The target is a band gap of 1.25 eV, within 0.10 eV. The candidates are 9 crystals that contain iodine. Each run uses MS2 in GPAW on one candidate. The following table gives the formation energy of each candidate. The values come from earlier calculations.

```
candidate,formation energy (eV/atom)
CuAgI2 (P-4m2),-0.171
CaMgAsI (Pmm2),-0.952
Cs4IBr3 (Im-3m),-1.888
TlPbI3 (cubic perovskite),-0.554
Na4HI3 (Pm-3m),-1.048
Na3LiI4 (P-43m),-1.387
AgI (rock salt),-0.195
Cs4I3Br (Im-3m),-1.790
Na4H3I (Pm-3m),-0.357
```

For crystals that contain iodine, earlier results link formation energy and band gap. A higher value of one mostly comes with a lower value of the other. The choice of candidates follows this.

Candidate 1 is Cs4I3Br, with a band gap of 4.63 eV. The value is above the target. The next candidate should have a higher formation energy. TlPbI3 has -0.554 eV/atom, and it gives 1.22 eV. This is within the tolerance. This crystal is the one sought.